Which thickness of a film with (111) faces gives K2S (antifluorite) the electron affinity I want

The question here is which thickness of a film with (111) faces gives K2S (antifluorite) an electron affinity of 1.37 eV, within 0.01 eV. I calculated it with LDA in Quantum ESPRESSO. The only settings available for runs are 4.2, 8.3, 12.5 and 16.6 Å.

At 16.6 Å the result is 1.31 eV. Since the starting setting was already an extreme one and the result was too low, I could only move in one direction. The next run, with 12.5 Å, gives 1.33 eV. Right direction, not far enough yet. Next is 8.3 Å, giving 1.37 eV. This meets the target of 1.37 eV within the tolerance, and I stopped after three runs.